## Minimum direct gap of CeO2 (fluorite) as a function of pressure

This search determines the pressure that brings the minimum direct gap of CeO2 (fluorite) to 2.31 eV (tolerance 0.01 eV). Each run is a PBEsol calculation in CP2K. Runs are available only at 0, 2.5, 5 and 10 GPa.

Run 1 at 0 GPa: 2.17 eV. A run at one limit of the range gave a value that is too low. The search can only move inward from there. Next comes 5 GPa, with a result of 2.25 eV.

A straight line through the last two runs reaches the target at about 8.8 GPa. The nearest available setting, 10 GPa, gives 2.31 eV. The search is complete after three runs, since this value is within the tolerance.